To find which of 13 crystals of space group Amm2 has a minimum optical phonon frequency of 109 cm⁻¹ within 3 cm⁻¹, I calculated the minimum optical phonon frequency for one candidate at a time with PBE in the unnamed code. Here are the bulk moduli of the candidates, taken from calculations done before:

| candidate | bulk modulus (GPa) |
|---|---|
| Sr2HfTiO6 | 129.10 |
| MgZr4ZnO10 | 144.26 |
| Ga4SbAs2P | 58.04 |
| Al4AsP3 | 78.57 |
| Mg3CdSeS3 | 51.70 |
| In4SbAs2P | 46.55 |
| Ta6CN5 | 299.95 |
| Pd4Pt2Si2Ge | 159.67 |
| MgZnSn4O10 | 133.72 |
| ZnBe3O4 | 167.89 |
| AlIn3Sb2P2 | 49.19 |
| CdCu3SeS3 | 67.33 |
| Mg2ZnCdO4 | 102.32 |

Among crystals of space group Amm2, a higher bulk modulus has mostly gone together with a higher minimum optical phonon frequency in earlier results, and we can use that to pick candidates.

Starting with Ta6CN5, the result is 136 cm⁻¹. Too high. A lower bulk modulus should help, so ZnBe3O4 is next, with a bulk modulus of 167.89 GPa, and it gives 110 cm⁻¹. So this crystal is the one, found after two runs.